The aim is a band gap of 1.03 eV for As2Se3 (single layer), within 0.03 eV. The share of Se replaced by Te required is searched for with RPBE+D3 in GPAW. All calculations were performed on structures relaxed with PBEsol. No settings other than 0, 16.7, 50 and 100 % were considered in the runs.

A first run at 16.7 % gives 1.27 eV. With the value too high and only one run available, the direction is unknown. A second run is therefore made at 100 %, giving 0.76 eV.

Linear estimation from the last two results gives about 56 %. At 50 %, the nearest setting available, 1.01 eV is obtained. The target is thus met within the tolerance after three runs.